Among 12 point defects in crystals that contain nitrogen, we look for one whose defect formation energy comes to 4.58 eV, allowing 0.40 eV either way. We calculate the defect formation energy with MACE-MPA-0 in MACE, one crystal at a time. Before we begin, it helps to look at the outward shift of the neighbours of each candidate. The values come from earlier calculations and are shown below.

```
candidate   crystal structure                                              defect  mean outward shift of neighbours (Å)
ZrTiN2                   R-3m          N vacancy (next to 6 Zr), cell of 31 atoms                                   0.0
AlGaB2N4                 P3m1           N vacancy (next to 4 B), cell of 31 atoms                                   0.5
SiGe5N8                    Pm   Si-on-Ge antisite (site 5 of 5), cell of 28 atoms                                  -0.1
Ga5InN6                    R3          Ga vacancy (site 2 of 3), cell of 23 atoms                                   0.3
Hf3Ti3C2N4                 Cm  Ti vacancy (next to 3 C and 3 N), cell of 35 atoms                                   0.1
Al2GaN3                    Cm   Al-on-Ga antisite (site 1 of 2), cell of 36 atoms                                  -0.1
Al4GaN5                   R3m                        Ga vacancy, cell of 39 atoms                                   0.1
Zn2SiGeN4                  Pc                 Si-on-Ge antisite, cell of 32 atoms                                  -0.1
Al7GaN8                    Cm          Al vacancy (site 6 of 7), cell of 31 atoms                                   0.2
ScAlB2N4                   Pm                        Al vacancy, cell of 31 atoms                                   0.3
WMo3N4                  P-6m2          Mo vacancy (site 2 of 2), cell of 31 atoms                                   0.0
GaInAsN                  P3m1                         N vacancy, cell of 35 atoms                                  -0.5
```

When we choose among the candidates, a pattern from earlier results helps. In point defects in crystals that contain nitrogen, those with a larger outward shift of the neighbours mostly also have a higher defect formation energy.

We start with the Mo vacancy in WMo3N4, whose defect formation energy comes out as 0.44 eV. Too low. So the next pick has a larger outward shift of the neighbours. The Ga vacancy in Ga5InN6, with 0.3 Å, gives 6.88 eV. A linear estimate from the last two results suggests an outward shift of the neighbours of about 0.2 Å. Among the crystals still left, the Al vacancy in Al7GaN8 is nearest, at 0.2 Å. Its result is 8.84 eV. With the Al vacancy in Al7GaN8, the value went the wrong way, even though the rule of thumb suggested otherwise. This shows that the outward shift of the neighbours alone does not decide the result. The search goes on. To bring the value down, a crystal with a smaller outward shift of the neighbours is needed. The Ti vacancy in Hf3Ti3C2N4, with an outward shift of the neighbours of 0.1 Å, gives 4.57 eV. This falls within the tolerance, so the search is complete after four runs, and this crystal is our answer.